Among 11 crystals of space group R-3 that contain oxygen, we search for one with a minimum direct gap of 4.1 eV within 0.2 eV. Candidates are computed one by one using mBJ in VASP 6.6.1. Crystal structures were relaxed beforehand with r2SCAN. The table below lists the known mean atomic mass of every candidate.

```
candidate  mean atomic mass (u)
LuInO3                       68
KAlC2O6                      19
RbAlC2O6                     23
TiMnO3                       30
CaHgC2O6                     36
Mg6WTeO12                    32
CsAlC2O6                     28
CaZnC2O6                     23
CaLa2TiO6                    46
MnSnO3                       44
CdTiO3                       42
```

Among crystals of space group R-3 that contain oxygen, a higher mean atomic mass has mostly gone with a smaller minimum direct gap in earlier results. The choice of candidates follows this trend.

Starting with KAlC2O6 yields 7.3 eV. Next is CdTiO3, whose mean atomic mass of 42 u is higher. Its result is 4.2 eV. The result matches the target of 4.1 eV, so this crystal is the one sought.